Using PBEsol in VASP, I search for the share of Ge replaced by Si that gives Ge3SnO8 (P2) a mean nearest-neighbour distance of 1.7870 Å, with a tolerance of 0.0050 Å. Only the following settings can be used for a run: 0, 33.3, 66.7 and 100 %.

My first run is at 33.3 % and gives 1.8355 Å. The value is above the target. With a single run I cannot tell which direction lowers it, so I try 100 % next and get 1.7846 Å. The search is complete after two runs, as the result falls within the tolerance. If I interpolate between the runs, exactly 1.7870 Å corresponds to roughly 96.9 %.